The search covers 11 crystals of three elements and seeks a band gap of 7.2 eV, within 0.2 eV. Each step is one HSE06 calculation in VASP. The geometries come from a prior relaxation with PBEsol.

Already known for every candidate is its mean atomic mass:

\begin{tabular}{lrr}
\hline
candidate & structure & mean atomic mass (u) \\
\hline
Si4GeC5 & I-4 & 24.50 \\
Al3As2P & P3m1 & 43.63 \\
In2Si2O7 & C2/m & 36.16 \\
ScIn5N6 & Cm & 58.59 \\
Ga3SbP2 & I-4m2 & 65.48 \\
ZnPb2Te3 & P-3m1 & 143.76 \\
GaIn3N4 & P3m1 & 58.78 \\
SiGeO4 & P-42\_1m & 27.45 \\
Rb4HfSe4 & P-43m & 92.92 \\
SrTiO3 & cubic perovskite & 36.70 \\
Li8HfO6 & R-3 & 22.00 \\
\hline
\end{tabular}

Earlier results for crystals of three elements show that those with a higher mean atomic mass mostly have a smaller band gap. This guides the choice. The search starts with SrTiO3, which gives 3.3 eV. Too low, so next a crystal with a lower mean atomic mass: Li8HfO6, at 22.00 u. It gives 7.2 eV. With this result the target 7.2 eV is met, and this crystal is the answer.